Candidates with a given net spin moment per atom from crystals of four elements

The target is a net spin moment per atom of 1.151 μB, with a tolerance of 0.040 μB, among 14 crystals of four elements. Each candidate is calculated in turn with vdW-DF-cx in SIESTA 5.4.2.

Each candidate's volume per atom comes from earlier calculations and is shown in the following table.

| candidate | structure | volume per atom (Å³) |
|---|---|---|
| VGaAs2I2 | Cm | 26.438 |
| Ba2LaRuO6 | R-3 | 15.585 |
| FeCoNiPd | Pmmm | 11.908 |
| TiSiSnC | Pmm2 | 17.413 |
| Sr3CdFe2O6 | C2/m | 13.895 |
| LiCrSeS | R3m | 16.957 |
| TiMnIr2Br12 | C2 | 26.669 |
| MnNiPdPt | Pmmm | 13.389 |
| FeNiPdPt | Pmmm | 13.191 |
| VPtTe2S2 | P2/m | 21.816 |
| NbVMo2S8 | P-6m2 | 17.735 |
| NbReMo2S8 | P-6m2 | 17.821 |
| VInAs2I2 | Cm | 28.377 |
| VAlAs2I2 | Cm | 27.019 |

Within crystals of four elements, earlier results point to a smaller net spin moment per atom for those with a larger volume per atom, in most cases. This serves as a guide in the search. First in line is VPtTe2S2, with a net spin moment per atom of 0.248 μB. That is too low, so a crystal with a smaller volume per atom comes next: FeCoNiPd, with 11.908 Å³. It gives 1.382 μB. Following a straight line through the previous two results, a volume per atom of about 13.926 Å³ should hit the target. The candidate nearest to that is Sr3CdFe2O6 (13.895 Å³), giving 0.509 μB. A linear estimate from the last two results gives a volume per atom of about 12.434 Å³. With 13.191 Å³, FeNiPdPt is the closest of the remaining crystals, and it yields 1.158 μB. Here the search is complete. This is the crystal that matches 1.151 μB.